This section determines which biaxial strain in the (001) plane brings the density of TiAl (P4/mmm) to 3.71 g/cm³ within 0.01 g/cm³, using revPBE in SIESTA. Calculations are available only at -1.5, 0, +1.5 and +3 %.

At −1.5 %, the starting point, the value is 3.82 g/cm³.

So far the value is too high. It is known that stretching a crystal usually lowers its density. The next run accordingly used +1.5 % and obtained 3.70 g/cm³.

This meets the target 3.71 g/cm³ within the tolerance, and no further run is needed.